**A step-by-step search among crystals of space group P4/mmm that contain sulfur for a target shear modulus**

The target is a shear modulus of 38.1 GPa, with a tolerance of 2.0 GPa. There are 13 crystals of space group P4/mmm that contain sulfur to choose from. We calculate them one at a time, with PET-OMAD-S in UPET 0.3.1.

Before we start, let us look at what is known. Earlier calculations provide the mean nearest-neighbour distance of each candidate. The table lists them.

| candidate | mean nearest-neighbour distance (Å) |
|---|---|
| La2SeS | 2.9540 |
| WSO2 | 2.0093 |
| WS2O | 2.1132 |
| Ca2CdSnS4 | 2.7991 |
| HfSF2 | 2.1452 |
| Sn2SeS | 2.9240 |
| RbCu4S3 | 2.4330 |
| Ge2SeS | 2.7268 |
| Li2Mg3As2S | 2.6012 |
| SrCaS2 | 2.9072 |
| Na4SeS | 2.8589 |
| Pb2SeS | 3.0041 |
| BeHgS2 | 2.5473 |

For crystals of space group P4/mmm that contain sulfur, a larger mean nearest-neighbour distance mostly goes with a lower shear modulus. Earlier results show this. It helps us pick the next candidate.

The first candidate is SrCaS2. Its shear modulus comes out as 35.7 GPa. The result is below what we want. We turn to Na4SeS, which has a smaller mean nearest-neighbour distance of 2.8589 Å. Its calculation gives 15.2 GPa. Here the rule of thumb fails. Na4SeS moved us away from the target. The mean nearest-neighbour distance does not explain everything. We continue. Since the result falls short of the target, I choose BeHgS2, with a smaller mean nearest-neighbour distance of 2.5473 Å. It yields 37.7 GPa. This crystal fits. The search is over.